The question was at which biaxial strain in the (001) plane the mean nearest-neighbour distance of NbTeF2 (P4/mmm) would be 2.223 Å, with a tolerance of 0.002 Å. It was answered by runs with PBEsol in VASP. Calculations could be carried out only at 0, +1.2, +2.4 and +3.6 %.

At 0 %, the starting point, the result was 2.189 Å. The result up to this point was too low. Because stretching a crystal usually moves its atoms apart, the setting was changed to +1.2 %. This gave 2.206 Å. The straight line through the two most recent results crossed the target near +2.4 %. At +2.4 %, the nearest available setting, the result was 2.222 Å. This was within the tolerance, and the search ended.